This page tracks a search: what strain along [0001] under uniaxial stress brings the volume per atom of B2SbAs (R3m) to 15.621 Å³, to within 0.040 Å³? The calculations use r2SCAN in VASP. We can run the calculations only at -3, -1.5, 0, +1.5 and +3 %.

At 0 %, the first calculation yields 15.952 Å³.

With the value too high, we turn to −3 %, because stretching a crystal usually gives it more volume. This run gives 15.596 Å³.

That is close enough to the target of 15.621 Å³, and the search ends.

Exactly 15.621 Å³ would come at about −2.79 %, by interpolation between the runs.